## Searching films with (10-10) faces for a target surface energy

Among 11 films with (10-10) faces, one with a surface energy of 0.5 J/m² (tolerance 0.1 J/m²) is wanted. Candidates are calculated singly with PET-OMat-S in UPET. The mean nearest-neighbour distance of each candidate is known from earlier calculations:

```
candidate,crystal structure,film,mean nearest-neighbour distance (Å)
PtSn(10-10),NiAs type,14.3 Å,2.7423
Al5W(10-10),P6_322,4.2 Å,2.6338
Ta5NbN6(10-10),P-62m,9.0 Å,2.0455
CuAuSb2(10-10),P-3m1,7.4 Å,2.6589
NbMn(10-10),R-3m,4.3 Å,2.4092
Na3Sb(10-10),P6_3/mmc,9.3 Å,2.9922
CoPdSn2(10-10),P-3m1,10.2 Å,2.5961
NiSe(10-10),NiAs type,12.6 Å,2.4652
ZrHfC2(10-10),R-3m,5.7 Å,2.1335
LiC6(10-10),P6/mmm,11.2 Å,1.5206
TaNb2C3(10-10),P-3m1,10.9 Å,2.1365
```

For films with (10-10) faces, earlier results link a larger mean nearest-neighbour distance to a lower surface energy in most cases. This trend guides which candidate is tried next.

1. Starting with CoPdSn2(10-10), we obtain a surface energy of 1.0 J/m².
2. Too high. The next candidate, PtSn(10-10), has a larger mean nearest-neighbour distance of 2.7423 Å and gives 0.8 J/m².
3. A straight line through the two latest results suggests a mean nearest-neighbour distance of about 2.9616 Å. The next run is for Na3Sb(10-10), at 2.9922 Å, and gives 0.6 J/m².

This crystal meets the target of 0.5 J/m² within tolerance, so the search stops.